We wish to know the strain along [11-20] under uniaxial stress at which the uniaxial stress of ZnAlGaO4 (R3m) comes to 3.7 GPa, give or take 0.4 GPa. Calculations with PET-OMat-S, carried out in UPET, will settle the question. It should be borne in mind that the computations are limited to -3, -1.5, +1.5 and +3 %.

Starting at −3 %, the result is −4.1 GPa. Our value is too low at this stage. Since more stretching needs more tensile stress, the next setting to try is −1.5 %, and it gives −2.0 GPa.

The straight line through the last pair of points crosses the target at about +2.6 %, so the next run is at +3 %, the nearest setting. It yields 3.9 GPa. We are within the tolerance, so the search is complete.